Search among crystals of space group Pm for a specified maximum zone-centre phonon frequency without LO shift

This entry records the search for a crystal, among 12 crystals of space group Pm, with a maximum zone-centre phonon frequency without LO shift of 363.5 cm⁻¹, within 20.0 cm⁻¹. The maximum zone-centre phonon frequency without LO shift is calculated with SevenNet-l3i5 in SevenNet, one candidate at a time. The mean atomic mass of each candidate is already known and is listed below.

\begin{tabular}{lr}
\hline
candidate & mean atomic mass (u) \\
\hline
In2AsP & 84 \\
CoNi2AuSi4 & 61 \\
PdRu3Si3Ge & 71 \\
Cd3CuSn2O8 & 55 \\
ZrGe2SnO6 & 45 \\
Pd4SiGe3 & 84 \\
HfV3O8 & 38 \\
Co3Ru3WMo & 95 \\
Pd2PtRuSi4 & 78 \\
Sc3AlO6 & 26 \\
Ni3PtSi2Ge2 & 72 \\
Al8As3P5 & 37 \\
\hline
\end{tabular}

Earlier results for crystals of space group Pm show that those with a higher mean atomic mass mostly have a lower maximum zone-centre phonon frequency without LO shift. This trend guides the choice of the next candidate.

Calculated first, CoNi2AuSi4 gives a maximum zone-centre phonon frequency without LO shift of 401.8 cm⁻¹. That is too high, so the next candidate has a higher mean atomic mass: PdRu3Si3Ge, at 71 u. It gives 396.1 cm⁻¹. Too high, so Ni3PtSi2Ge2 is tried next, with a higher mean atomic mass of 72 u. Its result is 373.4 cm⁻¹. This crystal therefore meets the target of 363.5 cm⁻¹ within the tolerance and is the one sought.